Which strain along [11-20] under uniaxial stress gives Zn3Be2SeS4 (R3m) a volume per atom of 17.95 Å³, allowing 0.01 Å³? The answer comes from calculations with PBEsol, run in VASP 6.6.1. Runs can only be done at 0, +0.8, +1.6 and +2.4 %. Nothing in between is available.

At 0 %, the first calculation yields 17.76 Å³. So far the result is too low. It is known that stretching a crystal usually gives it more volume. This points to +1.6 % as the next setting, and it gives 17.89 Å³.

The linear estimate from the last two runs puts the target near +2.34 %. We run at +2.4 %, the closest setting, and obtain 17.96 Å³. The search ends at +2.4 %, where the value of 17.96 Å³ meets the target of 17.95 Å³.